### Pressure needed to reach a target mean nearest-neighbour distance in Al2GaInSb4 (Pmm2)

The task is to find the pressure at which Al2GaInSb4 (Pmm2) has a mean nearest-neighbour distance of 2.618 Å, to within 0.003 Å. The calculations use PBEsol in VASP 6.6.1. Keep in mind that runs exist only for 0, 1, 2, 3 and 4 GPa, so the answer must be one of these settings.

We begin at 0 GPa, where the calculation gives 2.676 Å. The value so far is too high. Since pressure usually brings the atoms closer together, the next setting to try is 1 GPa, which gives 2.659 Å. A straight line through the last two runs reaches the target at about 3.4 GPa. The nearest available setting is 3 GPa, which gives 2.630 Å. From the last two runs, a linear estimate places the target at roughly 3.8 GPa. The next run is at 4 GPa, the closest available setting, and yields 2.617 Å. The value is within the tolerance, which completes the search after four runs.